For Zn (diamond), the volume per atom is sought that yields a pressure of −1.0 GPa, with a tolerance of 0.4 GPa. Answers are obtained from PBE calculations carried out with VASP. The set of settings at which runs were possible comprises 17.33, 17.435, 22.727, 24.704, 25.692 and 27.668 Å³ and no others.

We begin at 17.33 Å³, which gives 24.1 GPa. The value obtained so far is too high. Since a smaller volume means a higher pressure, the next run used 22.727 Å³, which gave 2.9 GPa.

A linear estimate from the last two runs gives about 23.72 Å³. The nearest setting that can be used is 24.704 Å³, yielding 0.1 GPa. The straight line through the preceding two runs meets the target at roughly 25.48 Å³. At the nearest available setting, 25.692 Å³, the result is −0.8 GPa. The result agrees with the target of −1.0 GPa within the tolerance, which concludes the search.